The task is to find the biaxial strain in the (100) plane giving LaLuAl2O6 (I-42m) an in-plane stress of -4.55 GPa, to within 1.00 GPa. Runs are done with PET-OMat-S in UPET 0.3.1. Only the settings -2.4, -1.2, +1.2 and +2.4 % are available for runs.

We start at -2.4 % and obtain -10.94 GPa.

The value so far is too low. Since more stretching needs more tensile stress, the next run used -1.2 %, which gave -5.19 GPa.

That lies within tolerance of the target of -4.55 GPa. The search ends after two runs.